# Lattice parameter a of CaH2 (fluorite) as a function of pressure

At which pressure does the lattice parameter a of CaH2 (fluorite) reach 5.22 Å, within 0.01 Å? Calculations with vdW-DF-C09 in SIESTA 5.4.2 are used to find out. For this, the options are 0, 1.5, 3 and 4.5 GPa, with nothing outside that list.

Run one is at 0 GPa and comes out at 5.38 Å. 3 GPa comes next, because the value is too high and pressure usually shortens the lattice parameters. This run gives 5.27 Å. A linear estimate from the last two runs points to about 4.4 GPa. The closest setting we can use is 4.5 GPa, and it gives 5.23 Å. This result is within tolerance, and the search is done.